Matching a target mean nearest-neighbour distance within a set of crystals that contain selenium

Here we search for a mean nearest-neighbour distance of 2.868 Å, within 0.020 Å, among 13 crystals that contain selenium. Candidates are calculated one at a time with SevenNet-l3i5+D3(BJ) in SevenNet. We already know the mean atomic mass of all candidates. They are listed below.

```
candidate       structure  mean atomic mass (u)
Mo4Se7S               R3m                 80.72
ZrHfSe4              Pmmn                 97.60
BeSe          zinc blende                 43.99
WMo3Te2Se6             Pm                100.06
GaSbTeSe2             R3m                 95.41
ZnCdSe2             P-4m2                 83.93
Ga2SeS              P-6m2                 62.62
CdCu2GeSe4          I-42m                 78.50
Ga4Se3S              P3m1                 68.48
Bi2Sb2Te3Se3           Cm                128.12
Mg2Zn6TeSeS6           Cm                 52.49
BiSbTe2Se             R3m                132.98
ZnCd3Se4            I-42m                 89.81
```

For crystals that contain selenium, a higher mean atomic mass mostly goes with a larger mean nearest-neighbour distance, according to earlier results. This helps us decide which candidate to try.

First we calculate WMo3Te2Se6 and obtain 2.564 Å. Since we are below the target, we move to a higher mean atomic mass and try BiSbTe2Se, with a mean atomic mass of 132.98 u. This gives 3.015 Å. Drawing a straight line through the last two points, we expect the target at a mean atomic mass of about 122.25 u. We pick Bi2Sb2Te3Se3, whose mean atomic mass of 128.12 u is nearest, and get 2.898 Å. This is where the search stops without a match. Going by the results so far and the rule we used to pick candidates, the crystal we want should have a mean atomic mass between 100.06 u and 128.12 u. None of the untried candidates falls in that window. The closest we got was Bi2Sb2Te3Se3, with 2.898 Å.